## Search for the share of Zr replaced by Sn that gives ZrO2 (P4_2/nmc) a target band gap

The question is at which share of Zr replaced by Sn the band gap of ZrO2 (P4_2/nmc) reaches 3.82 eV, within 0.06 eV. Calculations with LDA in Quantum ESPRESSO answer it. Each crystal structure was first relaxed with HSE06. The present values were calculated afterwards. The set of accessible settings is limited to 0, 25, 50, 75 and 100 %.

A first run at 100 % gives 1.14 eV.
Step one took the extreme setting. The value came out too low. This leaves settings on a single side. 50 % is chosen next. The result is 3.31 eV.
The target is still ahead in the same direction. The run at 25 % gives 3.83 eV.
The tolerance is met. The search concludes with three runs in total.
Interpolation between the runs places the exact value of 3.82 eV at about 25.5 %.